For TaNb3C4 (P-6m2), the biaxial strain in the (0001) plane is varied until the mean nearest-neighbour distance is within 0.01 Å of 2.19 Å. The runs use PBE in VASP. Results can be obtained for 0, +0.8, +1.6 and +2.4 %, and for no setting in between or beyond.

The search begins at 0 %, which gives 2.14 Å. The next run uses +0.8 % and gives 2.16 Å. It was chosen because the value so far is too low and stretching a crystal usually moves its atoms apart.

Moving further in the same direction to +1.6 % gives 2.17 Å. The previous step did not go far enough, so +2.4 % is tried next, with the result 2.19 Å. The result lies close enough to the target of 2.19 Å, so no further run is needed.